For Zr2InC (P6_3/mmc), I determine with PBEsol calculations in GPAW the biaxial strain in the (0001) plane at which the volume per atom comes to 18.6 Å³ within 0.1 Å³. The settings available to me were -3, -1.5, 0, +1.5 and +3 %, and I have no results in between.

My first run, at +1.5 %, gives 18.2 Å³. At this point my result was too low. It is known that stretching a crystal usually gives it more volume, so the next setting I chose was +3 %, and it yielded 18.6 Å³. This matches the target of 18.6 Å³ within the tolerance, so I stopped the search after two runs.